This workflow searches 12 crystals that contain phosphorus for a static permittivity of 9.8, accepting results within 0.1. Each candidate is calculated in turn with r2SCAN in the unnamed code. The candidates and their minimum direct gap, as found in earlier calculations, are as follows.

| candidate | structure | minimum direct gap (eV) |
|---|---|---|
| CdSiP2 | I-42d | 1.6 |
| CdSiAsP | I2_12_12_1 | 1.5 |
| Al2AsP | P-4m2 | 1.8 |
| InPS4 | I-4 | 2.9 |
| Li2CuPS4 | I-4 | 2.4 |
| Zr2As3PS12 | Pm | 1.6 |
| Ga2BP3 | Cmc2_1 | 1.8 |
| MgGeAsP | I2_12_12_1 | 1.6 |
| MgSiP2 | I-42d | 1.6 |
| MgGeP2 | I-42d | 1.7 |
| AlGaIn2P4 | Cm | 1.7 |
| Al2Ga2As3P | P-4m2 | 1.6 |

Among crystals that contain phosphorus, a larger minimum direct gap has mostly gone with a lower static permittivity in earlier results. The search uses this to decide which candidate to try. First, Al2Ga2As3P is calculated, giving 11.4. Since the value is too high, Al2AsP is tried next because of its larger minimum direct gap of 1.8 eV. Its result is 9.8. This is the crystal the search was looking for, so it ends here.